Here the task is to find, among 9 crystals that contain lead, a crystal with a minimum direct gap of 0.787 eV, within 0.090 eV. The minimum direct gap is calculated in SIESTA with LDA, candidate by candidate. All structures used here had first been relaxed with r2SCAN+rVV10.

The search can draw on the mean atomic mass of each candidate, already known and given in the table below.

| candidate | structure | mean atomic mass (u) |
|---|---|---|
| GeSnPb2F8 | P4mm | 63.1 |
| PbO | Pbcm | 111.6 |
| SnPb5O8 | P-1 | 91.6 |
| PbS | P6_3mc | 119.6 |
| SiPb5O8 | P-1 | 85.1 |
| PbSe | Cmcm | 143.1 |
| AgPbBrO | P4/nmm | 102.7 |
| SnPb3O6 | R3 | 83.6 |
| GePb5O8 | P-1 | 88.3 |

Among crystals that contain lead, a higher mean atomic mass has mostly gone together with a smaller minimum direct gap in earlier results, and the choice of candidates follows this trend. The calculation for the first candidate, SiPb5O8, yields 2.157 eV. To bring the value down, a crystal with a higher mean atomic mass is needed. PbO, with 111.6 u, gives 2.197 eV. With PbO, the value moved away from the target instead of toward it. Evidently the mean atomic mass is not the only factor, and the search goes on. Since the value is too high, PbSe is chosen next for its higher mean atomic mass of 143.1 u. It yields 0.755 eV. This crystal meets the target, and the search ends after three runs.